Aim: among 10 crystals of space group P2 that contain chlorine, find one with a maximum zone-centre phonon frequency without LO shift of 360.39 cm⁻¹, within 2.00 cm⁻¹. Candidates are calculated one by one with PBE+D3(BJ) in VASP. The table lists the volume per atom of each candidate, as known from earlier calculations.

| candidate | volume per atom (Å³) |
|---|---|
| TaBiCl8 | 29.26 |
| ZrSnCl8 | 27.53 |
| HfTiCl8 | 26.17 |
| TaInCl8 | 27.84 |
| ZrHfCl8 | 27.41 |
| TaAsCl8 | 27.33 |
| ZrHfCl4F4 | 22.48 |
| TaSbCl8 | 28.87 |
| ZrHfI4Cl4 | 34.29 |
| ZrTiCl8 | 26.18 |

Earlier results for crystals of space group P2 that contain chlorine show that a larger volume per atom mostly goes with a lower maximum zone-centre phonon frequency without LO shift, which guides the choice. The first candidate, TaSbCl8, gives 389.62 cm⁻¹. To come down, the next choice is TaBiCl8, whose volume per atom of 29.26 Å³ is larger. It gives 394.32 cm⁻¹. Moving away from the target, TaBiCl8 shows that volume per atom is not the only factor. The search goes on. To come down, the next choice is ZrHfI4Cl4, whose volume per atom of 34.29 Å³ is larger. It gives 359.78 cm⁻¹. ZrHfI4Cl4 meets the target with 359.78 cm⁻¹, after three runs.